Goal: find the strain along [001] under uniaxial stress that gives Al2InSb3 (Cm) a mean nearest-neighbour distance of 2.6997 Å, to within 0.0009 Å. Each run is an r2SCAN calculation in the unnamed code. We can only run the calculations at 0, +1.5, +3 and +4.5 %.

The first run, at 0 %, gives 2.6941 Å.

So far the result is too low. We know that stretching a crystal usually moves its atoms apart. This points to +3 %, which gives 2.7059 Å.

A linear estimate from the last two runs points to about +1.4 %. We run the nearest setting, +1.5 %, and get 2.7003 Å.

This is within the tolerance, so the search ends.

The table below lists all runs in the order they were made.

| strain (%) | mean nearest-neighbour distance (Å) |
|---|---|
| 0 | 2.6941 |
| 3 | 2.7059 |
| 1.5 | 2.7003 |